For CaCl2 (fluorite), we look for the biaxial strain in the (001) plane at which the density comes to 2.434 g/cm³, allowing a deviation of 0.006 g/cm³. Each run uses AM05 in VASP. Calculations are available only at the following settings: 0, +1, +2 and +3 %.

The first run, at 0 %, gives 2.473 g/cm³.

Recall that stretching a crystal usually lowers its density. The value so far being too high, the next run takes +2 %, and the result is 2.392 g/cm³.

Drawing a straight line through the last two points gives an estimate of about +1.0 %. We run the nearest setting, +1 %, and get 2.433 g/cm³.

With this result inside the tolerance, the search ends after three runs.